Tuning the uniaxial stress of W3MoSe4S4 (Pm) by strain along [010] under uniaxial stress

Question: at which strain along [010] under uniaxial stress does the uniaxial stress of W3MoSe4S4 (Pm) reach 2.3 GPa, within 0.3 GPa? The answer is obtained from GFN1-xTB calculations in tblite 0.8.0. Calculations are available only at -1.5, -0.75, +0.75 and +1.5 %.

An initial calculation at -0.75 % gives -1.4 GPa.
The result is too low. The next setting, +0.75 %, was taken on the side indicated by the fact that more stretching needs more tensile stress. It gave 1.2 GPa.
A straight line through the last two runs reaches the target at about +1.38 %. The nearest available setting is +1.5 %, which gives 2.4 GPa.
This satisfies the tolerance for the target value 2.3 GPa, and the search ends after three runs.